# Finding a target volume per atom among crystals that contain cadmium

Calculations with SevenNet-0 in SevenNet, done one candidate at a time, were used to find which of 10 crystals that contain cadmium has a volume per atom of 18.887 Å³, within 0.600 Å³. Mean atomic mass is available for all candidates beforehand:

```
candidate           mean atomic mass (u)
Cd3PbS4 (R3m)                      84.08
Cd6TeSeS4 (P3m1)                   84.11
ZnCdGeO4 (Imma)                    44.92
Lu4CdPd (F-43m)                   153.12
ZnCd2Co6Si3 (Cmmm)                 60.67
Cd6Te3SeS2 (P31m)                 100.03
Li2MgCdAg4 (R-3m)                  72.76
ZnCd5O6 (P-3m1)                    60.29
SrCd2As2 (P-3m1)                   92.46
MgCdS2 (P-4m2)                     50.21
```

For crystals that contain cadmium, previous results show a trend: higher mean atomic mass, mostly larger volume per atom. The choice of candidates follows it. First candidate: ZnCd2Co6Si3, with a volume per atom of 12.543 Å³. The result is too low. Cd6TeSeS4, whose mean atomic mass is 84.11 u and so higher, gives 28.370 Å³. A linear estimate through the last two runs gives about 70.07 u in mean atomic mass. The closest candidate not yet run is Li2MgCdAg4, at 72.76 u. It gives 17.878 Å³. Linear estimate from the last two points: mean atomic mass about 73.85 u. Nearest candidate left: Cd3PbS4 at 84.08 u. Result: 28.162 Å³. Nothing found. Going by the data collected and the rule the search follows, the window for mean atomic mass is 72.76 u to 84.08 u, and no remaining candidate sits inside it. The nearest value came from Li2MgCdAg4: 17.878 Å³.